The question here is at which pressure the band gap of NaYGe2O6 (P4/mmm) reaches 4.126 eV, within 0.060 eV. I answered it with G0W0@PBE calculations in VASP 6.6.1. Before these calculations, the structures had been relaxed with PBEsol. I should say that runs are possible at 0, 4, 8 and 16 GPa and at nothing in between.

At 0 GPa, the first calculation gave 2.957 eV.

Next comes 8 GPa, with a result of 3.592 eV. The reason for this choice is that the first run, at an end of the available settings, gave a value that was too low, which leaves only one side open.

Drawing a straight line through the last two results puts the target at roughly 14.7 GPa. The closest setting I could use was 16 GPa, and it gave 4.132 eV.

That meets the target within the tolerance, so there was no need to go further. In all, the search used three runs.